Adjusting share of Co replaced by Pd to bring TiV3Co4Si4 (Pm) to a target volume per atom

Question: at which share of Co replaced by Pd does the volume per atom of TiV3Co4Si4 (Pm) reach 11.85 Å³, within 0.10 Å³? I answer it with PBEsol calculations in VASP 6.6.1. My calculations are restricted to 0, 25, 50, 75 and 100 %, so the answer has to come from those runs.

First run at 25 %: 12.37 Å³.

The value is above the target, but one point is not enough to know which way to go. At 75 % I get 13.34 Å³.

Wrong direction. Next run at 0 %, on the other side: 11.90 Å³.

This is close enough to 11.85 Å³, and the search ends.

Below is each run from the steps above, kept in the order I carried them out.

```
share replaced (%)  volume per atom (Å³)
25                                 12.37
75                                 13.34
0                                  11.90
```